The question is which biaxial strain in the (010) plane brings the density of ZrTi2Pb3O9 (Pmm2) to 8.18 g/cm³, within 0.01 g/cm³. Calculations with LDA in VASP 6.6.1 answer it. The available settings are 0, +1, +2 and +3 %. No others can be run.

Starting at +1 % yields 8.08 g/cm³.

So far the result is too low. Since stretching a crystal usually lowers its density, the next setting is 0 %. It gave 8.18 g/cm³. This matches the target within the tolerance. The search ends here.